For ZrTe (WC type), the strain along [0001] under uniaxial stress is sought at which the mean nearest-neighbour distance equals 2.890 Å within a tolerance of 0.001 Å. The calculations are done with PET-OMAD-S in UPET. A run may be performed at each of the settings -2.4, -1.2, 0, +1.2 and +2.4 %, but at no other setting.

Starting at 0 %, the calculation gives 2.897 Å.
The current value is too high. It is known that stretching a crystal usually moves its atoms apart, so the search continues with -2.4 %, which yields 2.883 Å.
A straight line through the last two runs reaches the target at about -1.2 %. The nearest available setting is -1.2 %, which gives 2.890 Å.
The target is thus met within the tolerance, and the search concludes after three runs.